Calculations with PBE in VASP 6.6.1 were used to find the strain along [0001] under uniaxial stress at which the density of Sc2AlN3 (P-3m1) is 4.11 g/cm³, within 0.01 g/cm³. The setting can only take the values -1.2, 0, +1.2 and +2.4 %.

First run, at 0 %: 4.18 g/cm³. Current result: too high. Stretching a crystal usually lowers its density, so the correction points one way, and +2.4 % is the next run. It gives 4.11 g/cm³. That is within the tolerance of the target, so the search stops here after two runs.